**Search among crystals of space group P1 that contain oxygen for a crystal with a specified longitudinal speed of sound**

Among 11 crystals of space group P1 that contain oxygen, the aim was to find one with a longitudinal speed of sound of 6.74 km/s within 0.10 km/s. The longitudinal speed of sound was calculated for one candidate at a time with MACE-MPA-0 in MACE 0.3.16.

The table below lists the mean atomic mass, known in advance for each candidate.

| candidate | mean atomic mass (u) |
|---|---|
| YAl6InO12 | 28 |
| Zr3Hf3O2 | 105 |
| Ba4SiGe3O12 | 49 |
| BPSO3 | 20 |
| HfTiV2O8 | 38 |
| ZrTiV2O8 | 31 |
| Li2Sc2SiGe3O12 | 27 |
| Sc7Ga5Ge6O30 | 33 |
| HfSi4Ge3O16 | 32 |
| SiGeSnO6 | 35 |
| LuTaO4 | 70 |

The choice was guided by earlier results for crystals of space group P1 that contain oxygen, in which a higher mean atomic mass mostly went with a lower longitudinal speed of sound.

1. For Sc7Ga5Ge6O30, the first crystal calculated, the result was 6.97 km/s.
2. The result was too high, so a crystal with a higher mean atomic mass was chosen next: HfTiV2O8, with a mean atomic mass of 38 u. It gave 6.74 km/s.

This matched the target of 6.74 km/s within the tolerance, so this crystal was the one being looked for.